Our question: at what biaxial strain in the (111) plane does the mean nearest-neighbour distance of CdS (zinc blende) reach 2.5303 Å, within 0.0010 Å? We answer it with PBEsol calculations in VASP. Keep in mind that we cannot pick any setting we like. Runs exist for -1, 0, +1 and +2 % and nothing else.

First try: −1 %. This gives 2.5160 Å.

So far the value is too low. Since stretching a crystal usually moves its atoms apart, the search moves to +1 %. That run gives 2.5308 Å. That meets the tolerance. No further runs are needed.